Out of 14 crystals that contain lutetium, I want one whose density comes to 6.0 g/cm³ within 0.2 g/cm³. The calculations use PBE+D3(BJ) in VASP, and I do them for one candidate at a time.

The mean atomic mass is already known for every candidate and is listed below.

| candidate | mean atomic mass (u) |
|---|---|
| NaLuH2F2 (R3m) | 39.66 |
| LuCuH2F2 (R3m) | 46.42 |
| LuAgH2F2 (R3m) | 53.81 |
| LuS (zinc blende) | 103.52 |
| LuTe (rock salt) | 151.28 |
| LuScCl2O2 (P4mm) | 53.80 |
| LuAu (CsCl type) | 185.97 |
| LuAgPF (R3m) | 83.20 |
| LuAuH2F2 (R3m) | 68.66 |
| LuNbP2I2 (Pm) | 97.27 |
| LuAuCl4 (C2/m) | 85.62 |
| LiLuH2F2 (R3m) | 36.99 |
| LuAsTe2Se2 (P-6m2) | 110.51 |
| LuAgNF (R3m) | 78.96 |

For crystals that contain lutetium, earlier results link a higher mean atomic mass to a higher density in most cases. That guided which candidate I took.

First run: NaLuH2F2, giving 5.1 g/cm³. That is too low, so the next candidate should have a higher mean atomic mass. I chose LuAgH2F2, whose mean atomic mass is 53.81 u. It gives 6.4 g/cm³. A straight line through the last two results puts the target at a mean atomic mass of about 49.46 u. Of the remaining candidates, LuCuH2F2 comes nearest (46.42 u), and it gives 5.9 g/cm³. That matches the target of 6.0 g/cm³, and the search ends after three runs.